At what shear strain between [11-20] and [0001] does the minimum direct gap of ScGaN2 (P3m1) reach 2.400 eV, within 0.005 eV? We answer this with calculations using LDA in CP2K. The crystal structures used here had been relaxed beforehand with PBEsol. Only the following settings are available for runs: 0, +1.8, +3.6 and +5.4 %.

Starting at 0 %, we find 2.413 eV.

The result at the extreme setting exceeds the target, which leaves settings on a single side. Of these, +3.6 % is the next to run, and it returns 2.365 eV.

From a straight line through the last two points we estimate +1.0 %. The closest setting available is +1.8 %, giving 2.399 eV.

That is within the tolerance, and the search is complete.

The table below lists every run described above, in the order in which it was carried out.

```
strain (%)  minimum direct gap (eV)
0                             2.413
3.6                           2.365
1.8                           2.399
```